**Protocol: the number of layers needed for a target electron affinity of GeBiTe3 (P-31m)**

At which number of layers does the electron affinity of GeBiTe3 (P-31m) come to 4.51 eV, within 0.01 eV? I settle this with LDA calculations in VASP. I took the crystal structures from a previous relaxation with r2SCAN+D3(BJ). I can run the calculations only at the following settings: 1, 2, 3 and 4 layers.

Run 1 is at 4 layers. It gives 4.75 eV.

The first run, at the extreme end of the available settings, gave a result that was too high, so only the settings on one side of it remain. I continue with 2 layers, which gives 4.65 eV.

The direction was right, but the step too short. At 1 layer, further on, the result is 4.51 eV.

That meets the target of 4.51 eV within the tolerance, and the search ends after three runs.

I list the complete sequence of runs below, in the order in which I performed them.

| layers | electron affinity (eV) |
|---|---|
| 4 | 4.75 |
| 2 | 4.65 |
| 1 | 4.51 |